# Tuning the volume per atom of ScInS2 (P6_3/mmc) through the biaxial strain in the (10-10) plane

This part of the report searches for the biaxial strain in the (10-10) plane that gives ScInS2 (P6_3/mmc) a volume per atom of 21.069 Å³, within 0.030 Å³, based on calculations with PBEsol in GPAW. Only the settings -1, -0.5, 0, +0.5 and +1 % were available for the runs.

The search begins at +0.5 %, where the result is 21.507 Å³. Physics gives a clear hint here: stretching a crystal usually gives it more volume. With the value too high, the next setting to try was −0.5 %, and it produced 21.213 Å³. The last two runs give a straight line that meets the target at roughly −0.99 %, and the run at the closest available setting, −1 %, gives 21.069 Å³. As this falls within the allowed deviation from 21.069 Å³, the search stopped here, having taken three runs in total.